For AlInO3 (R3c), the aim is to find the strain along [1-100] under uniaxial stress at which the minimum direct gap comes to 3.967 eV within 0.004 eV. Calculations with HSE06@PBE, carried out in GPAW, settle the matter. All structures had first been relaxed with PBEsol, and the present calculations were carried out on these relaxed structures. The calculations, however, can be carried out only at the settings -0.75, 0, +0.75 and +1.5 %, and the answer must therefore be sought among these values.

The first run, at 0 %, gives 4.037 eV. The value so far lies above the target, but one run alone does not reveal the direction in which to move, so a second is made at -0.75 %, giving 4.051 eV. Since the last change took the result further from the target, the next setting, +1.5 %, lies on the opposite side. It yields 3.965 eV. The result falls within the tolerance of the target, and the search is complete after three runs. The setting that gives exactly 3.967 eV lies, by interpolation between the runs, at about +1.458 %.